Share of Ge replaced by Si as a handle on the density of PdPtGe2 (Pmc2_1)

At which share of Ge replaced by Si does the density of PdPtGe2 (Pmc2_1) come to 10.85 g/cm³, within 0.07 g/cm³? Calculations with PBEsol in VASP answer this. Keep in mind that calculations are possible at 0, 25, 50, 75 and 100 % only.

Starting at 100 %, the result is 10.09 g/cm³. Since the starting setting was an extreme one and its result came out too low, the search can only move in one direction. Trying 75 % gives 10.49 g/cm³. Next, a linear estimate from the last two runs gives about 53 %, so the run is made at 50 %. It gives 10.87 g/cm³. Since this is within the tolerance, no further runs are needed. In total the search took three runs.

To summarise, the next table shows all of these runs in the order they were performed.

| share replaced (%) | density (g/cm³) |
|---|---|
| 100 | 10.09 |
| 75 | 10.49 |
| 50 | 10.87 |